Using VASP with rev-vdW-DF2, a series of runs is made to locate the biaxial strain in the (001) plane at which the volume per atom of CdMoTeO6 (P-42_1m) matches 14.163 Å³ to within 0.040 Å³. The set of permitted settings is limited to -4.5, -3, -1.5 and 0 %, and any run must use one of these.

At −3 %, the starting point, the result is 13.609 Å³. It is known that stretching a crystal usually gives it more volume. With the present value too low, the search therefore moves to 0 %, which returns 14.139 Å³. The target is reached to within tolerance, and the search ends.